## A target effective hole mass among crystals of four elements

The task is to find which of 12 crystals of four elements has an effective hole mass of 0.722 mₑ, within 0.030 mₑ. The effective hole mass is calculated with r2SCAN+rVV10 in VASP 6.6.1, one candidate at a time. Before these calculations were made, the structures were relaxed with rev-vdW-DF2, a different method.

Previous calculations provide the minimum direct gap for all candidates. They are shown in the table that follows.

```
candidate,structure,minimum direct gap (eV)
W2Mo2TeSe7,P3m1,0.9
Ge2Bi2Te4S,R3m,1.0
ScGe2SbSe5,P3m1,0.7
BePb4Se4S,I4mm,1.0
SnBiSbTe4,R3m,0.4
NbInPb2O6,Pmm2,2.9
Ge2Sb2Se2S3,P3m1,0.3
KInBrCl,Amm2,2.3
GeSn3Se5S3,P3m1,0.7
GeSnPb2S4,Pm,1.2
GeSb2Te2S2,R3m,0.6
Ge2BiAsTe5,P3m1,0.4
```

The choice is guided by what earlier results show for crystals of four elements: a larger minimum direct gap usually comes with a larger effective hole mass. First we calculate Ge2Sb2Se2S3, which gives 0.175 mₑ. Since the value is too low, the next candidate is Ge2Bi2Te4S, with a larger minimum direct gap of 1.0 eV. Its result is 0.564 mₑ. By a linear estimate the target should lie at a minimum direct gap of about 1.3 eV. No remaining candidate is closer than GeSnPb2S4, at 1.2 eV, and its result is 0.470 mₑ. Contrary to the rule of thumb, GeSnPb2S4 lies further from the target. Evidently the minimum direct gap is not the whole story, and we continue. Since the value is too low, the next candidate is KInBrCl, with a larger minimum direct gap of 2.3 eV. Its result is 0.405 mₑ. With KInBrCl the value moved the wrong way. The minimum direct gap guides the search, but it does not decide everything, and we carry on. Since the value is too low, the next candidate is NbInPb2O6, with a larger minimum direct gap of 2.9 eV. Its result is 0.739 mₑ. The result meets the target of 0.722 mₑ within the tolerance, and this crystal is the one sought.